The task in this entry is to find the pressure at which the change in volume per atom of Sr2ZrTiO6 (Amm2) comes to −4.2 %, with a tolerance of 0.2 %. I use PBEsol in VASP. I can only run calculations at the following settings: 2, 4, 6 and 8 GPa.

Beginning with 6 GPa, I get −3.8 %.

That is too high, and one run does not show which way to go, so I make a second run at 2 GPa. It gives −1.4 %.

I reverse direction and try 8 GPa, as the last step went the wrong way. It yields −4.8 %.

The target of −4.2 % lies between the results for 6 GPa and 8 GPa, which are neighbouring settings, but neither result is within the tolerance. The closest is 6 GPa, with −3.8 %. A straight line between the two results reaches the target at about 6.8 GPa.

Below, in order of execution, are all the runs covered in this entry.

| pressure (GPa) | change in volume (%) |
|---|---|
| 6 | −3.8 |
| 2 | −1.4 |
| 8 | −4.8 |